One candidate at a time, the maximum atomic spin moment is calculated with PBE in VASP 6.6.1 until one of 12 films with (10-10) faces gives 3.601 μB within 0.100 μB.

Earlier calculations give the following mean nearest-neighbour distance for the candidates.

```
candidate,crystal structure,film,mean nearest-neighbour distance (Å)
CoRh(10-10),NiAs type,4.6 Å,2.48
Co2Rh(10-10),CdI2 type,4.5 Å,2.42
ZnCo(10-10),NiAs type,9.0 Å,2.47
Co4Rh(10-10),–,"11 Å, Rh at the surface",2.47
CoIr(10-10),NiAs type,4.6 Å,2.52
Ti3SeS2(10-10),–,"8 Å, Se at the surface",2.43
Ni2Pd(10-10),CdI2 type,11.4 Å,2.46
FeSe(10-10),wurtzite,13.5 Å,2.38
Zn3CuO4(10-10),–,"11 Å, Cu at the surface",1.94
MnBi(10-10),–,"11 Å, Bi at the surface",2.82
Ni(10-10),hcp,6.5 Å,2.42
MnSb(10-10),NiAs type,7.1 Å,2.70
```

Earlier results for films with (10-10) faces show that a larger mean nearest-neighbour distance mostly goes with a larger maximum atomic spin moment. This guides the choice of the next candidate.

The first candidate, Ni2Pd(10-10), gives 0.836 μB. Since the value is below the target, MnBi(10-10) follows, with its larger mean nearest-neighbour distance of 2.82 Å. It gives 3.649 μB. This crystal meets the target within tolerance, found after two runs. End of search.